This entry determines the strain along [001] under uniaxial stress at which NiCuAgSn (Pmm2) attains a uniaxial stress of 1.8 GPa, within a tolerance of 0.2 GPa. The calculations use PET-OMat-S and were run in UPET 0.3.1. It should be understood that results can be obtained solely at -3, -1.5, +1.5 and +3 %.

Starting at −1.5 %, one obtains −1.2 GPa. The value obtained so far is too low. Since more stretching needs more tensile stress, the next run is made at +3 %, which gives 1.8 GPa. This value lies within the tolerance, so no further runs are needed.